### Tuning the lattice parameter a of NaNiO2 (C2/m) by share of O replaced by N

The question is which share of O replaced by N brings the lattice parameter a of NaNiO2 (C2/m) to 5.24 Å, within 0.01 Å. Each run uses PET-OMat-S in UPET. Only the settings 0, 5.56, 12.5 and 25 % are available for runs.

Starting at 0 % gives 5.40 Å.

The first run used the extreme setting and gave a value that is too high, so only settings on one side remain. The next is 5.56 %, which gives 5.36 Å.

On a straight line through the last two points, the target lies at about 22.2 %. A run at the nearest setting, 25 %, gives 5.18 Å.

A linear estimate from the last two runs puts the target near 18.5 %. The closest setting, 12.5 %, yields 5.24 Å.

That is close enough to 5.24 Å, within tolerance, so no further run is made.